The task: find the pressure at which CaAl2SnO6 (R32) has a minimum direct gap of 1.39 eV, to within 0.01 eV. Each run is a PBEsol calculation in GPAW 26.7.0. The choice is limited to 0, 5, 10 and 15 GPa, the only settings at which runs can be made.

We start at 0 GPa and get 1.24 eV.

The first result, taken at an end of the range, was too low. That leaves settings on one side only, so we go on with 10 GPa, which yields 1.35 eV.

A linear estimate from the last two runs points to about 13.6 GPa, so we run at 15 GPa, the closest setting, and get 1.40 eV.

This meets the target within the tolerance, and the search ends.